## Picking a crystal with a set longitudinal speed of sound from crystals that contain oxygen

Here the task is to pick, out of 14 crystals that contain oxygen, one whose longitudinal speed of sound is 6.463 km/s, within 0.100 km/s. Each candidate is run separately with SevenNet-0+D3(BJ) in SevenNet. From earlier calculations, the volume per atom of each candidate is already known:

```
candidate    structure  volume per atom (Å³)
Zn2SiSnO6           R3                  10.4
ScInSiGeO7          P1                  12.4
HfSiGe2O8         C2/m                   9.8
KLaSn2O6          Amm2                  13.6
HfNbO4            C2/m                  14.1
Sr2I2O            Cmmm                  30.1
ZnO           wurtzite                  12.2
LaZnPO          P4/nmm                  17.5
Sr2HfSnO6         C2/m                  13.6
MgZnGeO4            Cm                  12.0
Sr2TaInO6       P4/mmm                  13.9
ZrHfTiGeO8         I-4                  10.6
Li2SnO3         Cmc2_1                  12.0
TiSi3Sn2O12         P2                  15.1
```

To pick the next candidate, it helps that earlier results for crystals that contain oxygen show the longitudinal speed of sound mostly falling as the volume per atom rises: a larger volume per atom tends to mean a lower longitudinal speed of sound.

The first candidate is Sr2TaInO6, and its longitudinal speed of sound comes out as 6.051 km/s. Since the result is below the target, I picked ZnO, with a smaller volume per atom of 12.2 Å³, and got 5.832 km/s. That moved away from the target for ZnO, so the rule based on volume per atom clearly has limits. Since the result is below the target, I picked HfSiGe2O8, with a smaller volume per atom of 9.8 Å³, and got 7.505 km/s. That is too high, so a crystal with a larger volume per atom comes next: MgZnGeO4, whose volume per atom is 12.0 Å³. It gives 5.461 km/s. The last two results, joined by a straight line, reach the target at a volume per atom of about 10.9 Å³. So next is ZrHfTiGeO8, with 10.6 Å³, giving 6.483 km/s. It falls within the tolerance, so the crystal has been found.